We run VASP with PBEsol on Li2S (antifluorite) and change the biaxial strain in the (001) plane until the density lands on 1.67 g/cm³, within 0.01 g/cm³. We can only run calculations at -2, -1, 0, +1 and +2 %, so those are the settings we have to work with.

Our first try is at -2 %, and it comes out at 1.74 g/cm³. Right now we are too high. Here the physics helps: stretching a crystal usually lowers its density. That points us to -1 %, which gives 1.71 g/cm³.

If we draw a straight line through the last two points, it reaches the target near +0.3 %. We run the closest available setting, 0 %, and get 1.69 g/cm³. A straight line through our last two results says about +1.0 %. We pick +1 %, the setting nearest to it, and get 1.66 g/cm³. We are within the tolerance now, so we can stop. In total it takes four runs.